For Ti4VCN4 (R3m), find the biaxial strain in the (0001) plane at which the mean nearest-neighbour distance comes to 2.1073 Å within 0.0010 Å. Each run is a calculation with PBE in VASP. Only the following settings are available: -0.75, 0, +0.75 and +1.5 %.

At 0 %, the first run gives 2.1107 Å. Known from physics: stretching a crystal usually moves its atoms apart. With the current value too high, the search moves to −0.75 % and obtains 2.1037 Å. Between the neighbouring settings −0.75 % and 0 % the result passes the target of 2.1073 Å, yet both miss the tolerance. So the search ends without a match. 0 % comes closest with 2.1107 Å, and a straight line between the two points gives about −0.36 % for the target.